Calculations with PET-OMAD-S in UPET 0.3.1, one candidate at a time, are used to find which of 10 crystals of space group I-42d has a heat capacity at 300 K of 20.4 J/(K·mol of atoms), within 0.2 J/(K·mol of atoms).

For each candidate, the volume per atom is available from earlier calculations, as listed here.

```
candidate,volume per atom (Å³)
GaAlAs2,22.837
ScInN2,14.834
AlCuTe2,26.977
SiO2,15.245
ZnSnSb2,30.946
ZnSnP2,22.279
AgInTe2,33.160
LiTlSe2,26.756
ZnSnAs2,25.062
BeSnP2,19.519
```

Earlier calculations on crystals of space group I-42d show that the heat capacity at 300 K mostly increases with the volume per atom. This rule, which we apply only to crystals of space group I-42d, guides the choice.

Starting with AgInTe2, we find a heat capacity at 300 K of 24.6 J/(K·mol of atoms). We are above the target, so we move to ZnSnAs2, with a smaller volume per atom of 25.062 Å³. Its result is 23.7 J/(K·mol of atoms). Too high. We therefore choose BeSnP2, whose volume per atom is smaller (19.519 Å³), and find 20.5 J/(K·mol of atoms). This crystal meets the requirement, and we stop here after three runs.